Target: Fermi velocity of 3.3 ×10⁵ m/s, within 0.1 ×10⁵ m/s, among 8 crystals that contain lanthanum. Method MS2, program GPAW, one candidate per run. Already available for all candidates is the mean atomic mass:

```
candidate	structure	mean atomic mass (u)
LaMg	CsCl type	81.61
LaS	rock salt	85.48
LaO	rock salt	77.45
LaGa2	P6/mmm	92.79
LaAg2	P6/mmm	118.22
LaAg	CsCl type	123.39
LaCu2	P6/mmm	88.67
LaHg	CsCl type	169.75
```

Previous results show that, for crystals that contain lanthanum, the mean atomic masses and Fermi velocities mostly move in opposite directions: a higher mean atomic mass goes with a lower Fermi velocity. The choice was made accordingly.

LaS is calculated first: 7.5 ×10⁵ m/s. Since the result is too high, LaHg follows, its mean atomic mass being higher at 169.75 u. It gives 3.3 ×10⁵ m/s. This crystal is the one sought, and the search ends here.